Lattice parameter b of TiSnPbC (Pmm2) as a function of pressure

Calculations with the unnamed plane-wave code at the PBE+D3(BJ) level are used to find the pressure at which TiSnPbC (Pmm2) has a lattice parameter b of 3.491 Å ± 0.003 Å. Calculations are available only at 0, 1, 2 and 3 GPa.

At 0 GPa, the first calculation yields 3.531 Å.

Value so far: too high. Physically, pressure usually shortens the lattice parameters. The search therefore moves to 2 GPa, with the result 3.490 Å.

This value meets the target within the tolerance, and the search is finished after two runs.